Given 10 crystals that contain lithium, we look for one whose minimum direct gap equals 1.69 eV within 0.10 eV, calculating candidates one by one with HSE06 in VASP 6.6.1. The geometries used here come from an earlier relaxation with PBEsol.

The candidates and their known mean atomic masses:

| candidate | mean atomic mass (u) |
|---|---|
| LiCdCl3 (cubic perovskite) | 45 |
| Li2TaNbO6 (R-3) | 38 |
| Li2VSbO6 (R-3) | 28 |
| LiSbSe2 (P3m1) | 72 |
| LiAuCl2 (P4/mmm) | 69 |
| Li2GaRhO4 (P-3m1) | 31 |
| LiLu4InS8 (F-43m) | 77 |
| Li4ScNbN4 (P2/m) | 22 |
| Cs3LiGe4 (Pnma) | 87 |
| Li7NbO6 (R3) | 17 |

Among crystals that contain lithium, a higher mean atomic mass mostly goes with a smaller minimum direct gap, according to earlier results. The search uses this rule.

The first candidate is LiCdCl3. Its minimum direct gap comes out as 4.31 eV.

The result exceeds the target. We therefore choose LiLu4InS8, whose mean atomic mass is higher (77 u), and obtain 1.80 eV.

The value exceeds the target, so the choice moves to a higher mean atomic mass. Cs3LiGe4 (87 u) gives 1.73 eV.

This crystal is the one sought, and the search ends.